# Finding the biaxial strain in the (0001) plane that gives In4Se3S (P3m1) a wanted minimum direct gap

At which biaxial strain in the (0001) plane does the minimum direct gap of In4Se3S (P3m1) reach 0.78 eV, within 0.03 eV? This is answered with PBE+D3(BJ) calculations in GPAW 26.7.0. Possible runs are restricted to the settings -2, -1, 0 and +1 %.

At −1 % the result is 0.58 eV. This is too low, and one run does not show which way to go, so a second run is made at 0 %. It gives 0.40 eV. A straight line through the last two runs reaches the target at about −2.1 %. The nearest available setting is −2 %, which gives 0.76 eV. This is within the tolerance, so the search stops here.